GaN (wurtzite): share of N replaced by As required for a target lattice parameter a

Search over the share of N replaced by As for GaN (wurtzite), target lattice parameter a 3.8663 Å, tolerance 0.0400 Å. Method PBEsol, program VASP. Available settings for the runs: 0, 33.3, 50, 83.3 and 100 %. No other values can be run.

First run at 33.3 %: 3.4432 Å. Result too low, direction unknown from one point. Run at 0 % gives 3.1813 Å. Straight-line estimate: 87 %. Next run at the nearest available setting, 83.3 %. Result 3.8505 Å. That meets the target 3.8663 Å within tolerance. Search stopped after three runs.